**Finding the share of Hg replaced by Zn that gives Cd4Hg2Se5S (Cm) a chosen volume per atom**

Sought: the share of Hg replaced by Zn at which Cd4Hg2Se5S (Cm) has a volume per atom of 27.752 Å³, within 0.100 Å³. Calculations with PET-OMat-S+D3(BJ) in UPET. Of all settings, only 0, 25, 50, 75 and 100 % can be used for runs.

First run at 0 % gives 28.386 Å³.

The first run used the extreme setting, and its value was too high, so only settings on one side remain. Next is 25 %, giving 27.760 Å³.

That matches 27.752 Å³ within tolerance, and the search stops here, after two runs.